Screening films with (110) faces for a target ionisation energy

Among 14 films with (110) faces, the aim is an ionisation energy of 7.917 eV (tolerance 0.100 eV). Candidates are calculated one by one using r2SCAN in the unnamed plane-wave code.

For each candidate, the mean nearest-neighbour distance is known from earlier calculations and is listed below.

| candidate | crystal structure | film | mean nearest-neighbour distance (Å) |
|---|---|---|---|
| MgSiO3(110) | Cmcm | 5.2 Å | 1.752 |
| Ag2O3(110) | Fdd2 | 12.1 Å | 1.984 |
| Mg2As2O7(110) | C2/m | 15.5 Å | 1.742 |
| Mg5Ni2O7(110) | – | 10 Å, Ni at the surface | 2.037 |
| SrGeF6(110) | Fm-3m | 11.9 Å | 1.866 |
| Ti2GaPt2Sb(110) | I-42d | 10.7 Å | 2.547 |
| CdSiP2(110) | I-42d | 10.0 Å | 2.300 |
| SrCl2(110) | fluorite | 12.2 Å | 2.963 |
| InP(110) | zinc blende | 10.4 Å | 2.536 |
| Pb2SeS(110) | P4mm | 15.3 Å | 2.826 |
| CdGeAs2(110) | I-42d | 12.6 Å | 2.471 |
| Li2ClF(110) | P4/mmm | 21.2 Å | 2.110 |
| MgZnTe2(110) | I-42d | 15.5 Å | 2.661 |
| InAs(110) | zinc blende | 19.4 Å | 2.633 |

Among films with (110) faces, previous calculations indicate that those with a larger mean nearest-neighbour distance tend to have a lower ionisation energy. The search uses this trend.

First, InP(110) is calculated, yielding 5.403 eV. This is too low, so a crystal with a smaller mean nearest-neighbour distance follows: Mg2As2O7(110), with 1.742 Å. It gives 7.989 eV. With the target of 7.917 eV met, this crystal is the one sought, found after two runs.